One by one, 9 crystals of space group P3m1 can be calculated with SevenNet-0 in SevenNet 0.13.0. The question is which of them has a mean nearest-neighbour distance of 2.633 Å, within 0.030 Å. We already have the mean atomic mass of each crystal, as listed here.

| candidate | mean atomic mass (u) |
|---|---|
| Al3Ga2In3N8 | 42.31 |
| MgCd2SeS2 | 65.37 |
| BaSrPbF6 | 60.68 |
| YTlAgAuO4 | 82.77 |
| Ga2AsP | 61.34 |
| AlCuIr | 94.25 |
| Cd2AsCl | 83.80 |
| GaIn2SbAs2 | 95.16 |
| SiGe3O8 | 31.16 |

Within crystals of space group P3m1, earlier results link a higher mean atomic mass to a larger mean nearest-neighbour distance in most cases. That link steers the choice.

The search starts with YTlAgAuO4, whose mean nearest-neighbour distance turns out to be 2.129 Å. The result is too low. Aiming higher, we pick a candidate with a higher mean atomic mass, namely AlCuIr with 94.25 u, and obtain 2.534 Å. The value is below the target, so the next choice is GaIn2SbAs2, with a higher mean atomic mass of 95.16 u, and it gives 2.653 Å. This is the crystal the search was looking for, found after three runs.